The lattice parameter c of NiPdPt2Si4 (Pm) is to reach 5.8835 Å within 0.0070 Å. The pressure needed is found by calculations with PBE in VASP 6.6.1. Runs are possible only at 0, 4, 8, 12 and 16 GPa.

Run 1 at 16 GPa: 5.8207 Å.

Current value: too low. Because pressure usually shortens the lattice parameters, the search moves to 12 GPa and obtains 5.8522 Å.

A straight line through the last two runs reaches the target at about 8.0 GPa. The nearest available setting, 8 GPa, gives 5.8862 Å.

The search is complete after three runs, as this result lies within tolerance.